The search covers 10 crystals of space group Pmm2 that contain copper, looking for one with a density of 8.159 g/cm³, within 0.100 g/cm³. Each candidate is calculated separately with MACE-MPA-0 in MACE.

The mean atomic mass of every candidate is already known and listed below.

| candidate | mean atomic mass (u) |
|---|---|
| Al8Co3Cu3Pt2 | 60.84 |
| GaCuSn2O6 | 46.67 |
| Cu2AgSn | 88.42 |
| Mn2FeCu4Pt | 76.87 |
| Cu6Ag6Sn3Sb | 94.15 |
| TiNiCu6 | 60.98 |
| TiAlCoCu | 49.33 |
| Ti7CoCu8 | 56.40 |
| Al8Co3NiCu3Pt | 52.32 |
| RbTiCuPN | 48.37 |

The search is guided by earlier results for crystals of space group Pmm2 that contain copper, in which a higher mean atomic mass usually came with a higher density. We begin with GaCuSn2O6. Its density comes out as 6.261 g/cm³. The value falls short, which calls for a higher mean atomic mass. Next comes TiNiCu6, with 60.98 u, and it yields 8.134 g/cm³. That matches the target of 8.159 g/cm³ within the tolerance, so the search ends with this crystal.